Screening of crystals that contain selenium for a target band gap

It was to be determined which of 11 crystals that contain selenium has a band gap of 3.2 eV within 0.1 eV. Candidates were calculated one after the other using VASP 6.6.1 at the HSE06 level. Prior to these calculations, the structures were relaxed with r2SCAN.

The mean atomic mass was available for every candidate in advance and is tabulated below.

| candidate | mean atomic mass (u) |
|---|---|
| Cu3PSe4 (P-43m) | 67 |
| Mg3Hg3Te5Se (P3m1) | 116 |
| Hg3Se2S (P3m1) | 132 |
| MgZnSe2 (P-4m2) | 62 |
| ZnWSe4 (Pnc2) | 94 |
| MgZn2TeSe2 (P3m1) | 73 |
| Be4CdSe2S3 (R3m) | 40 |
| Sr2SeS (R-3m) | 72 |
| InAgSe2 (Amm2) | 95 |
| LuAgSe2 (P2_12_12_1) | 110 |
| Zn5TeSeS3 (Imm2) | 63 |

In earlier results for crystals that contain selenium, candidates with a higher mean atomic mass mostly showed a smaller band gap. The search is directed accordingly.

Zn5TeSeS3 was calculated first, yielding a band gap of 2.1 eV.

Since the last result was too low, a candidate with a lower mean atomic mass was taken. For Be4CdSe2S3 (40 u), 3.1 eV was obtained.

This crystal meets the tolerance and is recorded as the result of the search, which required two runs.